At which pressure does the density of GeSiC2 (P3m1) reach 4.654 g/cm³, within 0.009 g/cm³? This is answered with SevenNet-l3i5 calculations in SevenNet. Runs are available only at 0, 2, 4 and 8 GPa.

First run, at 0 GPa: 4.564 g/cm³. The result so far is too low, and pressure raises the density. This points to 2 GPa, which gives 4.611 g/cm³. From a straight line through the two latest results, the target is expected near 3.8 GPa. At 4 GPa, the nearest setting available, the result is 4.655 g/cm³. This meets the target. Result: 4 GPa, 4.655 g/cm³, after three runs.